Sought: the strain along [100] under uniaxial stress at which Ga2InP3 (I-4m2) has a minimum direct gap of 1.615 eV, within 0.007 eV. Calculated with r2SCAN in the unnamed plane-wave code. The settings open to calculation are -3.6, -2.4, -1.2 and 0 %, and no others.

At -3.6 % the result is 1.485 eV. Run one, at the limit of the range, gave too low a value, which leaves the settings on one side. Of these, -1.2 % is next and yields 1.592 eV.

The last step went the right way but not far enough. At 0 % the result is 1.617 eV. This is within the tolerance. The search is complete after three runs. An interpolation between runs gives about -0.10 % for exactly 1.615 eV.